For AuPd3 (Cu3Au type), which biaxial strain in the (110) plane gives a density of 14.28 g/cm³, within 0.02 g/cm³? We answer this with calculations in UPET, using PET-OMAD-S. Calculations can be run only at the following settings: -2, -1, 0, +1 and +2 %.

We begin at +1 %, which gives 14.04 g/cm³.

So far the result is too low. Given that stretching a crystal usually lowers its density, the setting on the side indicated is 0 %, and it yields 14.17 g/cm³.

From the last two runs, a linear estimate places the target near -0.8 %. The run at -1 %, the nearest available, yields 14.28 g/cm³.

Since this is close enough to 14.28 g/cm³, the search ends at this point.